Electron affinity screening across films with (11-20) faces

Target: an electron affinity of 2.11 eV, within 0.08 eV, among 10 films with (11-20) faces. Each candidate is calculated separately with WC in GPAW 26.7.0. The crystal structures were relaxed beforehand with PBEsol.

Earlier calculations give the following values of the band gap for the candidates.

| candidate | crystal structure | film | band gap (eV) |
|---|---|---|---|
| SrCd2SbAs(11-20) | – | 9 Å, As at the surface | 0.45 |
| CdZnS2(11-20) | – | 8 Å, S at the surface | 2.13 |
| MgZnO2(11-20) | P3m1 | 9.8 Å | 2.09 |
| GaAlN2(11-20) | R3m | 9.4 Å | 2.11 |
| AlSb(11-20) | wurtzite | 8.7 Å | 1.29 |
| BaCaS2(11-20) | R-3m | 4.2 Å | 2.86 |
| Zn2Cd2TeS3(11-20) | – | 8 Å, Te at the surface | 2.15 |
| Ga4SbAsN2(11-20) | – | 7 Å, Sb at the surface | 0.57 |
| KBrO3(11-20) | R3m | 5.9 Å | 4.51 |
| ScAlN2(11-20) | P3m1 | 6.7 Å | 2.30 |

Trend for films with (11-20) faces from earlier results: larger band gap, mostly smaller electron affinity. The search follows this trend.

1. Ga4SbAsN2(11-20) is taken first. Result: 4.07 eV.
2. Since the result exceeds the target, the search turns to BaCaS2(11-20), whose band gap is larger, at 2.86 eV. Its result is 1.63 eV.
3. By a linear estimate, the target corresponds to a band gap of roughly 2.41 eV. Of those left, ScAlN2(11-20), at 2.30 eV, is the closest and yields 2.12 eV.

This is within the tolerance of the target, so this crystal is the one sought.